Searching crystals of space group R3m for a target minimum direct gap

Among 9 crystals of space group R3m, we seek one whose minimum direct gap equals 2.9 eV within 0.1 eV. The minimum direct gap is computed with rev-vdW-DF2 in VASP 6.6.1, for a single candidate per run. Earlier calculations already give the volume per atom for every candidate. These values are collected in the following table.

| candidate | volume per atom (Å³) |
|---|---|
| SnPb4Te4S | 32.33 |
| LuTlPI | 30.46 |
| NaBiHN | 15.76 |
| TaPb3PO8 | 15.04 |
| KScH2F2 | 13.72 |
| HgSnSe2 | 30.68 |
| Bi2SO2 | 19.32 |
| SrSnS3 | 24.12 |
| Ge2Bi2Te4S | 30.12 |

Earlier results for crystals of space group R3m show that those with a larger volume per atom mostly have a smaller minimum direct gap. This guides the choice of the next candidate. We start with NaBiHN and obtain a minimum direct gap of 1.9 eV. The result is below the target. We therefore choose a candidate with a smaller volume per atom, namely KScH2F2 (13.72 Å³), and obtain 3.4 eV. Linear estimate from the last two points: a volume per atom of about 14.40 Å³. The closest remaining candidate is TaPb3PO8, at 15.04 Å³, and it yields 2.9 eV. This crystal is therefore the one we were looking for, and the search ends after three runs.